Among 8 sheets that contain magnesium, one was sought with an energy above the bulk of 0.619 J/m², within 0.010 J/m². The PET-MAD-S 1.6+D3(BJ) calculations, run in UPET, took one candidate at a time.

Below are the candidates together with their layer spacing, as found in earlier calculations.

| candidate | form | layer spacing (Å) |
|---|---|---|
| MgH2O2 | 2 layers | 4.6319 |
| Mg2SnBr6 | 2 layers | 6.3424 |
| MgZnBr4 | 2 layers | 6.2661 |
| MgPb3I8 | 2 layers | 7.0279 |
| MgAl2H8 | 2 layers | 5.6896 |
| MgCl2 | 4 layers | 5.8573 |
| MgSbSe3 | 2 layers | 6.8019 |
| MgAu2SiS4 | 2 layers | 6.9802 |

This rule held for sheets that contain magnesium in earlier results: those with a larger layer spacing mostly had a lower energy above the bulk. It shaped the order of the search.

The first candidate was MgAu2SiS4, with an energy above the bulk of 0.424 J/m². That was too low, so the next candidate had a smaller layer spacing: MgCl2, with 5.8573 Å. It gave 0.223 J/m². Contrary to the rule of thumb, MgCl2 took the value further from the target. The layer spacing alone did not decide the outcome, and the search continued. With the result too low, the next pick was MgH2O2, whose layer spacing was smaller at 4.6319 Å. It gave 0.624 J/m². The match was close enough to 0.619 J/m², and the search among the crystals ended with this one.